Goal: find the strain along [001] under uniaxial stress at which the Fermi velocity of TiTaRu2 (P4/mmm) is 2.97 ×10⁵ m/s, give or take 0.02 ×10⁵ m/s. The calculations are done with PBE in VASP. Runs can only be done at the following settings: -1, 0, +1 and +2 %.

Starting at +2 %, we get 3.29 ×10⁵ m/s. The first run already used the setting at one end of the range, and the result came out too high. That leaves only the settings on one side, so the next run uses 0 %, which gives 2.98 ×10⁵ m/s. With that, the result is inside the tolerance and no further runs are needed.